# Finding the strain along [1-100] under uniaxial stress that gives Al4C3 (R-3m) a chosen band gap

The question is which strain along [1-100] under uniaxial stress brings the band gap of Al4C3 (R-3m) to 2.0 eV, within 0.1 eV. Calculations with DD-r2SCANH in VASP 6.6.1 answer it. All crystal structures come from an earlier relaxation with r2SCAN. The set of possible settings is limited to -4.5, -3, -1.5 and 0 %.

The first run, at 0 %, gives 2.4 eV. The first setting lay at the edge of the range. The resulting value was too high. The search could only continue in one direction. It continued with -1.5 %. The value there is 2.2 eV. A straight line through the last two results points to roughly -3.0 %. The next run uses -3 %, the nearest setting. It yields 2.0 eV. This meets the target of 2.0 eV within the tolerance. The search stops after three runs.